At which biaxial strain in the (10-10) plane does the volume per atom of NaSnP (P6_3mc) reach 26.7 Å³, within 0.1 Å³? Calculations with AM05 in VASP answer this. The data set covers 0, +1, +2 and +3 % and no other settings.

The first run, at 0 %, gives 25.4 Å³. Because stretching a crystal usually gives it more volume, a value that is too low calls for a move to +1 %. The run with +1 % gives 25.8 Å³. A straight line through the last two runs reaches the target at about +3.2 %. The nearest available setting is +3 %. It gives 26.7 Å³. The target is met at +3 %, with 26.7 Å³, after three runs.